Finding the share of Cl replaced by Br that gives Cs6Cl4O (R-3c) the wanted mean nearest-neighbour distance

Question: at which share of Cl replaced by Br does Cs6Cl4O (R-3c) reach a mean nearest-neighbour distance of 3.1334 Å, to within 0.0030 Å? The answer comes from r2SCAN calculations run in the unnamed plane-wave code. We only have calculations at 0, 25, 62.5, 75 and 100 %, so those are the settings to choose from.

The search begins at 0 %, with a result of 3.0970 Å.

At the end of the range, the first run gave a value that is too low. That leaves settings on one side only. Next is 25 %, which gives 3.1039 Å.

That moved toward the target but fell short, so we continue to 62.5 % and get 3.1350 Å.

It is within the tolerance, so the search is done after three runs.

For exactly 3.1334 Å, interpolation between the runs suggests about 60.6 %.